The target is a volume per atom of 20.72 Å³ for SiC2N4 (Pn-3m), within 0.03 Å³, and the variable to adjust is the pressure. Each run was a calculation with r2SCAN in the unnamed code. It should be said that runs could only be carried out at 0, 1, 2, 3 and 4 GPa, and no intermediate settings were considered.

A first run was made at 3 GPa, and the result is 20.39 Å³. It is known that pressure lowers the volume per atom. As the result up to this point was too low, this pointed towards 1 GPa, which gave 20.74 Å³. As this falls within the tolerance, no further runs were needed. An interpolation between the runs suggests that exactly 20.72 Å³ corresponds to about 1.11 GPa.